### Ga2In3P5 (I-4m2): transverse strain against strain along [100] under uniaxial stress

The task is to find the strain along [100] under uniaxial stress for which the transverse strain of Ga2In3P5 (I-4m2) equals 0.65 %, allowing 0.06 %. Runs are done with LDA in SIESTA. Possible settings for the runs: -2.4, -1.2, +1.2 and +2.4 % only.

Began at +1.2 % and got -0.31 %. As the value is too low and a crystal that is stretched in one direction usually shrinks across it, the search moves to -2.4 %. This gives 0.62 %. Inside the tolerance, so search finished. Total: two runs.